# Finding the biaxial strain in the (010) plane at which W3MoSi7Ge (Amm2) reaches a set in-plane stress

Target for W3MoSi7Ge (Amm2): an in-plane stress of -18.519 GPa, within 2.000 GPa. I vary the biaxial strain in the (010) plane and calculate each setting with r2SCAN in VASP 6.6.1. The settings available to me are -3, -1.5, +1.5 and +3 %, and no others.

First run at +1.5 %: 7.400 GPa. More stretching needs more tensile stress. With the current value too high, that points me to -3 %, and the run there gives -18.225 GPa. This is close enough to -18.519 GPa, and the search ends.